We search 9 crystals that contain silicon for a density of 4.19 g/cm³, with a tolerance of 0.20 g/cm³, calculating one candidate at a time with PET-OMat-S in UPET.

The mean atomic mass needs no calculation, as it is known for all candidates. It is shown in the table below.

```
candidate,structure,mean atomic mass (u)
Ti3VSi8,Amm2,35
ZrPdRuSi2,I-4m2,71
BaZnSi,P6_3/mmc,77
Hf4W2SiGeO16,P-4m2,60
SiC5N8,R-3m,14
Hf2PdPtSiGe,Pmm2,127
CoNiPtSi6,I4mm,53
Pd2Si,P6_3/mmc,80
VRuSi,half-Heusler,60
```

Earlier results for crystals that contain silicon show that those with a higher mean atomic mass mostly have a higher density, and we use this to guide the choice.

First, BaZnSi is calculated, giving a density of 4.67 g/cm³.

Since the value is too high, we try ZrPdRuSi2, whose mean atomic mass is lower at 71 u. The result is 7.48 g/cm³.

Contrary to the rule of thumb, ZrPdRuSi2 takes us further from the target. Clearly the mean atomic mass does not decide everything, but we carry on. To bring the value down, we pick a crystal with a lower mean atomic mass: Ti3VSi8, at 35 u. This gives 4.13 g/cm³.

That matches the target of 4.19 g/cm³ within the tolerance, and the search is complete after three runs.